Which of 11 crystals that contain silicon has a minimum direct gap of 2.1 eV, within 0.1 eV? To answer this, I calculated the minimum direct gap of one candidate after another with r2SCAN in VASP.

Each candidate's mean nearest-neighbour distance was already available from earlier calculations. I list them here.

<table>
<tr><th>candidate</th><th>structure</th><th>mean nearest-neighbour distance (Å)</th></tr>
<tr><td>Mg3SiSe</td><td>P3m1</td><td>2.639</td></tr>
<tr><td>SiGe</td><td>Pmma</td><td>2.387</td></tr>
<tr><td>HfGa4Si2GeO14</td><td>Cm</td><td>1.743</td></tr>
<tr><td>Si3Sn2</td><td>C2/m</td><td>2.455</td></tr>
<tr><td>Si11Sn</td><td>P-4m2</td><td>2.381</td></tr>
<tr><td>ZnSiN2</td><td>P3m1</td><td>1.776</td></tr>
<tr><td>K2La2Si3O10</td><td>I4/mmm</td><td>1.937</td></tr>
<tr><td>Si7Sn</td><td>P-43m</td><td>2.399</td></tr>
<tr><td>Si2Ge2SnC</td><td>Imm2</td><td>2.117</td></tr>
<tr><td>MgSiN2</td><td>P3m1</td><td>1.779</td></tr>
<tr><td>SiO2</td><td>P1</td><td>1.613</td></tr>
</table>

To choose among the candidates, I relied on earlier results for crystals that contain silicon: in these, the minimum direct gap is mostly smaller where the mean nearest-neighbour distance is larger.

The first candidate is SiGe, whose minimum direct gap comes out as 0.8 eV. The value is below the target. Moving to a smaller mean nearest-neighbour distance, I calculated Si2Ge2SnC, whose mean nearest-neighbour distance is 2.117 Å, and found 0.6 eV. Contrary to expectation, Si2Ge2SnC ends up further from the target, a reminder that the mean nearest-neighbour distance is not all that counts. I continued from this point. To raise the result, I turned to MgSiN2, which has a smaller mean nearest-neighbour distance of 1.779 Å. Its result is 2.1 eV. With this result, the crystal meets the target value 2.1 eV, and no further candidates were needed.